# Search for a given formation energy among crystals of space group Imm2

Among 12 crystals of space group Imm2, the one sought has a formation energy of -1.906 eV/atom, allowing 0.070 eV/atom. Its formation energy is obtained candidate by candidate with SevenNet-0 in SevenNet 0.13.0.

The table lists the mean nearest-neighbour distance for each candidate, known from earlier calculations.

| candidate | mean nearest-neighbour distance (Å) |
|---|---|
| Mg4Cd3O7 | 2.048 |
| SrTi2PbO6 | 2.026 |
| Si2Ge3Sn | 2.470 |
| Al4BSbAs4 | 2.337 |
| Hf2SiC | 2.243 |
| Ga3As2P | 2.421 |
| Al3As2P | 2.413 |
| In3As2P | 2.609 |
| ZrHfNbN3 | 2.238 |
| YScAlN3 | 2.161 |
| TaVN2 | 2.145 |
| TaW3Si7Ge | 2.616 |

For crystals of space group Imm2, earlier results show that the formation energy is mostly higher where the mean nearest-neighbour distance is larger. This rule guides which candidate comes next. SrTi2PbO6 comes first. Its formation energy is -2.761 eV/atom. The value is below the target. A candidate with a larger mean nearest-neighbour distance, Hf2SiC at 2.243 Å, gives -0.429 eV/atom. From a linear estimate the target lies near a mean nearest-neighbour distance of 2.106 Å. Among the candidates left, TaVN2 at 2.145 Å is closest. It returns -0.979 eV/atom. Since the result exceeds the target, Mg4Cd3O7 follows, its mean nearest-neighbour distance being smaller at 2.048 Å. The result is -1.943 eV/atom. Here the crystal that was looked for is found, and no further candidates are needed.